The target was a surface energy of 1.77 J/m², with a tolerance of 0.05 J/m², and the candidates were 15 films with (100) faces that contain tin. Each run used r2SCAN in the unnamed plane-wave code and covered a single candidate. Before the search, we gathered the mean nearest-neighbour distance of each candidate from earlier calculations:

```
candidate,crystal structure,film,mean nearest-neighbour distance (Å)
AuSn4(100),Ccce,9.8 Å,2.779
NiRuSiSn(100),Pmn2_1,7.4 Å,2.332
Si2GeSnC2(100),Imm2,6.2 Å,1.987
Cu2SnTe3(100),Imm2,4.3 Å,2.550
Sr2TiSnO6(100),I4/m,8.5 Å,2.038
Ca2SnO4(100),Pbam,11.5 Å,2.128
Ti2NiSn(100),Ama2,4.6 Å,2.463
Sr2HfSnO6(100),I4/m,8.7 Å,2.106
SnPb2Se3(100),Immm,10.7 Å,2.905
GeSn2C(100),Pmn2_1,7.8 Å,2.270
LaNi2SiSn(100),I4mm,6.4 Å,2.422
RuSn2(100),I4/mcm,15.9 Å,2.712
AuSnAs(100),C2,10.0 Å,2.547
AuSn2(100),Pbca,10.4 Å,2.777
Zn2GeSnAs4(100),I-4,11.5 Å,2.447
```

For films with (100) faces that contain tin, earlier results indicated that a larger mean nearest-neighbour distance mostly went with a lower surface energy. We used this to choose among the candidates. A first run was made for LaNi2SiSn(100), giving 1.33 J/m². The last value fell short of the target, so Ca2SnO4(100), with its smaller mean nearest-neighbour distance of 2.128 Å, was calculated next, giving 1.74 J/m². The value was close enough to 1.77 J/m², and the search stopped with this crystal.